## Crystals that contain magnesium: screening by band gap

The band gap of 12 crystals that contain magnesium is calculated one by one with LDA in VASP 6.6.1 until one comes to 0.5 eV within 0.1 eV. For each candidate, the mean nearest-neighbour distance is known from earlier calculations:

```
candidate      structure  mean nearest-neighbour distance (Å)
Mg6ZnCdSe8          Cmmm                                 2.68
Mg3CdSe3S            R3m                                 2.49
MgAl                R-3m                                 2.96
MgS               P6_3mc                                 2.42
CaMgFeH6           F-43m                                 1.73
CaMg3O8              R-3                                 1.68
Sr2MgTeO6         P4/mmm                                 2.05
MgSe              P6_3mc                                 2.55
MgHgSe2            P-4m2                                 2.57
LiMgAuSn           F-43m                                 2.83
LiMgP       half-Heusler                                 2.56
Mg3Cd3As4          P-43m                                 2.66
```

Among crystals that contain magnesium, a larger mean nearest-neighbour distance has mostly gone with a smaller band gap in earlier results. The choice of the next candidate relies on this, within crystals that contain magnesium only.

MgAl comes first and gives 0.0 eV.

The result falls short of the target. Next is LiMgAuSn, whose mean nearest-neighbour distance is smaller at 2.83 Å, and it gives 0.0 eV.

The next candidate, Mg3Cd3As4, has a smaller mean nearest-neighbour distance of 2.66 Å and gives 0.0 eV.

This is too low, so a crystal with a smaller mean nearest-neighbour distance is next: Mg3CdSe3S, with 2.49 Å. It gives 2.0 eV.

A linear estimate through the last two points gives a mean nearest-neighbour distance of about 2.62 Å, so MgHgSe2, at 2.57 Å, is next. It yields 0.5 eV.

The search stops here, since this crystal meets the target. Total: five runs.